Which of the crystals that contain strontium reaches the wanted band gap

Among 12 crystals that contain strontium, which has a band gap of 2.33 eV, within 0.20 eV? To find out, we calculated the band gap of one candidate at a time with r2SCAN+D3(BJ) in the unnamed plane-wave code. The crystal structures used here had been relaxed beforehand with r2SCAN.

Before the search, the mean atomic mass of each candidate was already available. It is listed below.

| candidate | structure | mean atomic mass (u) |
|---|---|---|
| BaSr2V3O9 | P-3m1 | 40.63 |
| SrBiIO2 | Cmcm | 91.10 |
| SrHfO3 | R-3 | 62.82 |
| BaSr3O8 | Immm | 44.02 |
| SrBiClO2 | Cmcm | 72.81 |
| SrVO3 | cubic perovskite | 37.31 |
| Ba3SrO8 | Immm | 52.30 |
| BaSrO4 | Cmmm | 48.16 |
| Ba2SrV3O9 | P-3m1 | 43.94 |
| Sr2GaSbO6 | I4/m | 46.27 |
| SrO2 | I4/mmm | 39.87 |
| Sr3Ru2O7 | I4/mmm | 48.08 |

For crystals that contain strontium, earlier results indicate that the band gap is mostly larger where the mean atomic mass is higher. The choice of candidates follows this trend.

The first candidate is SrVO3, whose band gap comes out as 0.00 eV. Too low a value calls for a higher mean atomic mass. The next candidate is SrHfO3, at 62.82 u, and it gives 5.21 eV. Fitting a straight line to the last two results gives a mean atomic mass of about 48.72 u for the target. The next candidate is BaSrO4 (48.16 u), the nearest one remaining, which gives 3.07 eV. A linear estimate from the last two results places the target near a mean atomic mass of 43.09 u. The closest remaining candidate is Ba2SrV3O9, at 43.94 u, which gives 0.00 eV. The linear estimate based on the last two results is a mean atomic mass of about 47.14 u. We therefore calculated Sr2GaSbO6, whose mean atomic mass of 46.27 u is the closest among those left, and obtained 2.25 eV. With this result, the crystal is identified after five runs.